We search for the pressure that brings the transverse speed of sound of AlAs (zinc blende) to 3.22 km/s within 0.01 km/s, using PBEsol in Quantum ESPRESSO. The available runs cover 0, 2, 4 and 8 GPa and no settings in between.

Starting at 2 GPa, the result is 3.25 km/s. That is too high, and one run does not show which way to go, so the second run uses 8 GPa. It gives 3.15 km/s.

From the last two runs, a linear estimate gives about 3.8 GPa. The closest setting is 4 GPa, and it gives 3.22 km/s. This is close enough to 3.22 km/s to meet the tolerance, so no further runs follow.